The task is to find, among 10 crystals of space group Pm that contain antimony, a crystal whose density of states near the Fermi level is 0.29 states/eV per atom, allowing a deviation of 0.01 states/eV per atom. We calculate the candidates one after another with PBEsol in VASP 6.6.1.

The following table gives the mean nearest-neighbour distance for every candidate. These values were obtained in earlier calculations.

| candidate | mean nearest-neighbour distance (Å) |
|---|---|
| Ga2In2Sb3As | 2.63 |
| Zr4Al2SbP | 2.67 |
| Al2Ga2Sb3N | 2.30 |
| Ga2Tl2Bi3Sb | 2.98 |
| GaIn3SbN3 | 2.15 |
| SbP3 | 2.35 |
| In4Ag3Sb | 2.87 |
| Ga3SbAs3P | 2.44 |
| AlGa2SbN4 | 1.95 |
| InAg7AuSb | 2.83 |

Earlier results for crystals of space group Pm that contain antimony show that those with a larger mean nearest-neighbour distance mostly have a higher density of states near the Fermi level. We use this trend to guide our choice.

The first candidate is AlGa2SbN4, with a calculated density of states near the Fermi level of 0.07 states/eV per atom. Because this is too low, the next run is for Ga3SbAs3P, a crystal with a larger mean nearest-neighbour distance (2.44 Å). It yields 0.17 states/eV per atom. This is too low, so we next choose a crystal with a larger mean nearest-neighbour distance: InAg7AuSb, whose mean nearest-neighbour distance is 2.83 Å. It gives 0.30 states/eV per atom. This is the crystal we were looking for, and the search ends here after three runs.